### A screen of crystals of three elements for a chosen Debye temperature

The target is a Debye temperature of 634.8 K, within 20.0 K, and the candidates are 11 crystals of three elements. Calculations with vdW-DF in SIESTA 5.4.2 are run for one candidate after another. Earlier calculations provide the mean nearest-neighbour distance for every candidate, as shown in the following table.

```
candidate         structure  mean nearest-neighbour distance (Å)
HfNbC2               P4/mmm                               2.2961
LiIn2Ir             Heusler                               2.8803
LiTaO3                  R3c                               1.9596
LiLaAg                P-6m2                               2.9780
LaZnAg                P-6m2                               2.9712
HfTaC2                P-4m2                               2.1299
ZrNbC2               P4/mmm                               2.3097
TaHgO3     cubic perovskite                               2.1981
KTaO3      cubic perovskite                               2.1925
ZnSiN2                  R3m                               1.8084
TaZnO3     cubic perovskite                               2.1726
```

The choice of candidates is guided by earlier results for crystals of three elements: there, a larger mean nearest-neighbour distance mostly comes with a lower Debye temperature.

The search begins with HfTaC2, which gives 345.2 K. To bring the value up, the next candidate should have a smaller mean nearest-neighbour distance. The choice is ZnSiN2, at 1.8084 Å, which gives 645.3 K. With this result inside the tolerance, the crystal is identified, and the workflow stops after two runs.